So, for MoSeS (P6_3mc): which biaxial strain in the (0001) plane brings its volume per atom to 18.67 Å³, to within 0.03 Å³? We'll work it out with LDA, using Quantum ESPRESSO 7.5. Keep in mind that the choices are 0, +0.75, +1.5 and +2.25 %. We can't do a run at any other setting.

Starting at 0 %, we get 18.05 Å³.

We know that stretching a crystal usually gives it more volume. With the current value too low, the sensible next step is +1.5 %, and that gives 18.47 Å³.

A straight line through the last two runs hits the target at about +2.21 %. The nearest setting we can use is +2.25 %, which gives 18.69 Å³.

That's within the tolerance of the target, so we can stop here.